## On the pressure required for a given density of SnPb4S5 (I4/mmm)

The aim is to find the pressure at which the density of SnPb4S5 (I4/mmm) equals 7.131 g/cm³, within a tolerance of 0.040 g/cm³. The calculations use PBE in the unnamed plane-wave code. The set of settings at which calculations were possible is limited to 0, 2, 4 and 8 GPa.

The search begins at 0 GPa, where the value obtained is 6.881 g/cm³. At this stage the result is too low. It is known that pressure raises the density, and the search therefore moves to 4 GPa. This setting gives 7.364 g/cm³. Drawing a straight line through the two most recent results suggests about 2.1 GPa. The run is therefore made at 2 GPa, the nearest available setting, and yields 7.129 g/cm³. The target is thus reached within the tolerance, and the search ends here.